I want to find, among 13 crystals that contain cadmium, one with an elastic constant C33 of 29 GPa within 6 GPa. Each candidate is calculated separately with MACE-MPA-0 in MACE. I start from the formation energies found in earlier calculations, listed here for each candidate.

| candidate | structure | formation energy (eV/atom) |
|---|---|---|
| Ca8ZnCdO10 | R-3m | -2.73 |
| Cd5HgTe6 | P3m1 | -0.44 |
| Zn3Cd2Se4S | R3m | -0.68 |
| Mg3Cd3SeS5 | P3m1 | -1.00 |
| RbScCdN2 | P-4m2 | -0.36 |
| ZnBeCdS3 | P3m1 | -0.74 |
| Ca2Zn2CdO5 | R3m | -1.97 |
| NbAlCd2S6 | R3 | -0.71 |
| ZnCdSi2O6 | R3 | -2.19 |
| Cd3Se2S | I-4m2 | -0.64 |
| Cd2Sn2Te3Se | P4/mmm | -0.34 |
| CdGeTeSe | R3m | -0.28 |
| GaIn3Cd2O8 | R-3m | -1.64 |

Among crystals that contain cadmium, a higher formation energy has mostly gone with a lower elastic constant C33 in earlier results, and this guides my choice. The first candidate is Cd2Sn2Te3Se. Its elastic constant C33 is 76 GPa. Too high. I move to a higher formation energy and choose CdGeTeSe (-0.28 eV/atom), which gives 25 GPa. With this I have found the crystal for the target of 29 GPa after two runs.